Using rev-vdW-DF2 in VASP, we determine at which biaxial strain in the (0001) plane the mean nearest-neighbour distance of Ti2SeS3 (P3m1) comes to 2.4461 Å, within 0.0010 Å. The data set covers the settings -1.5, -0.75, 0, +0.75 and +1.5 % and no others.

We begin at −0.75 %, where the calculation gives 2.4352 Å. The value so far is too low. Since stretching a crystal usually moves its atoms apart, the next setting to try is 0 %, which gives 2.4404 Å.

A straight line through the last two runs reaches the target at about +0.82 %. The nearest available setting is +0.75 %, which gives 2.4458 Å. That result is close enough to the target of 2.4461 Å, and no further runs are needed.